### Search over pressure for the density of InTe (rock salt)

The question is which pressure brings the density of InTe (rock salt) to 7.21 g/cm³, within 0.06 g/cm³. It is answered with r2SCAN in VASP. Values are available at 0, 1.5, 3 and 6 GPa. Other settings have no entries.

At 1.5 GPa, the first run gives 6.86 g/cm³. The value so far is too low. Since pressure raises the density, the next run uses 3 GPa. It gives 7.04 g/cm³. The last step helped, but not enough. Next is 6 GPa. It gives 7.36 g/cm³. The results for 3 GPa and 6 GPa lie on either side of 7.21 g/cm³. No setting lies between them. Neither result is within the tolerance. The best one is 6 GPa, which gives 7.36 g/cm³. A straight line gives about 4.6 GPa for the target.